# Search among crystals that contain nickel for a given maximum zone-centre phonon frequency without LO shift

This search covers 11 crystals that contain nickel. It seeks a maximum zone-centre phonon frequency without LO shift of 371.07 cm⁻¹ (tolerance 8.00 cm⁻¹) and calculates it with PBEsol in GPAW for one candidate at a time.

Earlier calculations give the following volume per atom for the candidates.

| candidate | structure | volume per atom (Å³) |
|---|---|---|
| NiSe | wurtzite | 17.89 |
| Al2Ni | CdI2 type | 13.54 |
| NiW3 | Cu3Au type | 14.40 |
| ScNi2Ge2 | I4/mmm | 14.69 |
| NiSiAs | half-Heusler | 14.88 |
| NiPtRu2 | P-6m2 | 13.17 |
| Al4CoNi2Cu | Pmmm | 11.93 |
| LaNi2 | P6/mmm | 18.47 |
| MnNi2Si | Heusler | 11.15 |
| NiF2 | rutile | 10.90 |
| TiNiSi2 | Pmmn | 13.06 |

Earlier results show a pattern for crystals that contain nickel. Those with a larger volume per atom mostly have a lower maximum zone-centre phonon frequency without LO shift, which guides the next pick. The search starts with NiSe, which gives 288.56 cm⁻¹. Too low. Next comes ScNi2Ge2, with a smaller volume per atom of 14.69 Å³, giving 287.61 cm⁻¹. ScNi2Ge2 goes the wrong way despite its volume per atom. Other factors count too, and the search continues. To bring the value up, Al4CoNi2Cu follows, whose volume per atom of 11.93 Å³ is smaller. Result: 372.80 cm⁻¹. This is the crystal that was sought, and the search ends.